PBE+D3(BJ) calculations in VASP, done one candidate at a time, are used to find which of 16 sheets that contain bismuth has an energy above the bulk within 0.01 J/m² of 0.53 J/m². From earlier calculations we already know the layer spacing of every candidate, as the following table shows.

```
candidate,form,layer spacing (Å)
YBiI6,2 layers,6.8977
BiSbTe3,3 layers,10.0940
BiSb3Te2Se4,2 layers,9.6265
BiSbI6,2 layers,6.9380
ScBiTeSe2,2 layers,9.7091
LiBiBr4,2 layers,6.3706
BiAsN2F2,2 layers,6.1524
GeSnBi4Se8,2 layers,13.2227
NaBiCl4,2 layers,5.8101
BiSb5Te9,2 layers,10.0696
ScBi2SbTe6,2 layers,10.1516
Bi4Se5S,2 layers,9.4864
Bi2Se3,3 layers,9.5084
Bi4Sb2Te9,2 layers,10.1432
BiSb3Te5Se,2 layers,9.9961
Bi2BrClO2,2 layers,7.8340
```

Among sheets that contain bismuth, a larger layer spacing has mostly gone with a higher energy above the bulk in earlier results. This guides which candidate to try next.

Starting with BiAsN2F2, we obtain 0.33 J/m².

Because the last result is too low, the next choice is ScBiTeSe2, a crystal with a larger layer spacing (9.7091 Å). It gives 0.53 J/m².

This matches the target of 0.53 J/m² within the tolerance, so this crystal is the one we were looking for, found after two runs.